# The biaxial strain in the (001) plane needed for a given volume per atom of MgTaNbO6 (P4_2nm)

The question here is at which biaxial strain in the (001) plane the volume per atom of MgTaNbO6 (P4_2nm) reaches 11.89 Å³, within 0.02 Å³. Calculations with MACE-MPA-0+D3(BJ) in MACE 0.3.16 answer it. One thing to be aware of is that the setting cannot be varied freely. Runs are possible at 0, +0.75, +1.5 and +2.25 % and at no other values.

A first run at 0 % gives 11.63 Å³.

The current result is too low, and stretching a crystal usually gives it more volume. Putting those two together, the next setting to try was +1.5 %. It gave 11.88 Å³.

The run at +1.5 % gives 11.88 Å³, which is within the tolerance. That makes two runs altogether.